# Screening crystals of space group P6_3/mmc by density

Using r2SCAN in the unnamed plane-wave code, I calculate the density of one candidate at a time until one of 15 crystals of space group P6_3/mmc reaches 3.138 g/cm³, within 0.300 g/cm³. The following list shows the mean atomic mass of all candidates, which is available before the search begins.

| candidate | mean atomic mass (u) |
|---|---|
| In2Sb | 117.1 |
| MgS | 28.2 |
| WTe2 | 146.3 |
| HfH3 | 45.4 |
| K | 39.1 |
| Ti2O | 37.2 |
| MgO | 20.2 |
| Ti3Si | 42.9 |
| CuF | 41.3 |
| PbP3 | 75.0 |
| Cu3Sn | 77.3 |
| BN | 12.4 |
| Ca | 40.1 |
| PbO | 111.6 |
| Zn2W | 104.9 |

Earlier results on crystals of space group P6_3/mmc link a higher mean atomic mass to a higher density in most cases, and I rely on that when picking candidates.

The first candidate is CuF. Its density comes out as 5.059 g/cm³.

The result lies above the target. Next I take MgO, with a lower mean atomic mass of 20.2 u, and obtain 3.043 g/cm³.

So this is the crystal the search was after, and I stop here.